# Searching among films with (110) faces for a chosen net spin moment per atom

Which of 16 films with (110) faces has a net spin moment per atom of 0.852 μB, within 0.080 μB? The net spin moment per atom is calculated with PBEsol in Quantum ESPRESSO 7.5, one candidate at a time. The table below lists the candidates together with their mean nearest-neighbour distance, as obtained in earlier calculations.

```
candidate,crystal structure,film,mean nearest-neighbour distance (Å)
FePt(110),P4/mmm,9.5 Å,2.6179
NiCu(110),C2/m,4.7 Å,2.3730
NbVO4(110),I4_1md,4.7 Å,1.8518
MnCoNi2(110),F-43m,5.9 Å,2.3627
Ti3Se2O4(110),–,"8 Å, Se at the surface",1.9930
CrN(110),rock salt,4.3 Å,1.9820
Ni(110),–,"7 Å, Ni at the surface",2.3655
Co2Rh2Ru(110),I4/mmm,7.5 Å,2.4314
Mn3Si(110),Fm-3m,7.9 Å,2.3825
MnCo(110),CsCl type,6.0 Å,2.3791
AlFe(110),CsCl type,6.0 Å,2.4506
Mn2ZnNi(110),P4/mmm,6.1 Å,2.4625
LiVF4(110),I4_1/a,5.1 Å,1.8887
FeNiPt2(110),–,"8 Å, Ni at the surface",2.5336
MnPd(110),CsCl type,8.7 Å,2.6183
FeRh(110),CsCl type,12.6 Å,2.5387
```

In films with (110) faces, as earlier calculations show, a larger mean nearest-neighbour distance mostly coincides with a larger net spin moment per atom. The search takes this tendency as its guide.

The search starts with Co2Rh2Ru(110), which gives 0.747 μB. With the value below the target, Mn2ZnNi(110) is chosen for its larger mean nearest-neighbour distance of 2.4625 Å. Its result is 2.013 μB. With the value above the target, AlFe(110) is chosen for its smaller mean nearest-neighbour distance of 2.4506 Å. Its result is 0.797 μB. This crystal fulfils the requirement, and no further candidates need to be examined.